The question was which of 10 chlorine-doped crystals has a substitution energy of 4.49 eV, within 0.20 eV. The substitution energy was calculated with SevenNet-0+D3(BJ) in SevenNet, for one candidate at a time.

Earlier calculations have already provided the distance to the site's neighbours of every candidate. These values are listed here:

```
candidate     crystal structure                      defect  mean distance to neighbours (Å)
Ga2In2SeS3                 P3m1  Cl-doped, cell of 32 atoms                           2.6618
Mg2ZnO3                    Immm  Cl-doped, cell of 30 atoms                           2.3572
SiGeO4                     Cmmm  Cl-doped, cell of 24 atoms                           2.3508
ZrHf3Te3Se5                  Pm  Cl-doped, cell of 24 atoms                           2.6761
W3MoSe3S5                  P3m1  Cl-doped, cell of 36 atoms                           2.5203
Zn2SeS                     P3m1  Cl-doped, cell of 32 atoms                           2.5466
InSe                   P6_3/mmc  Cl-doped, cell of 32 atoms                           2.7328
Gd2O3                      Ia-3  Cl-doped, cell of 40 atoms                           2.6767
Bi3Sb3Te5Se4                 Cm  Cl-doped, cell of 30 atoms                           3.1676
ZrHf3Se5S3                   Cm  Cl-doped, cell of 24 atoms                           2.6223
```

The candidates were chosen with the help of earlier results for chlorine-doped crystals, in which a larger distance to the site's neighbours mostly goes together with a lower substitution energy.

The search was started with Cl-doped Zn2SeS, which gave -0.18 eV. Too low a result was obtained, and the next candidate, Cl-doped SiGeO4, was picked for its smaller distance to the site's neighbours of 2.3508 Å. Its result is 4.93 eV. A linear estimate from the last two results places the target at a distance to the site's neighbours of about 2.3677 Å. The nearest remaining candidate is Cl-doped Mg2ZnO3, at 2.3572 Å, which gave 4.44 eV. The tolerance is met, so this is the crystal that was being looked for.